Calculations with PBEsol in Quantum ESPRESSO were used to find the thickness of a film with (0001) faces that brought the electron affinity of ZnSnO3 (R-3) to 5.19 eV, within 0.05 eV. We could run the calculations at 4.7, 9.4, 14 and 18.7 Å, and at no other settings.

The first run, at 14 Å, gave 5.10 eV. Too low. With only one point the direction was not known, so a second run followed at 18.7 Å, giving 5.22 eV. That met the target within the tolerance. The search was closed after two runs.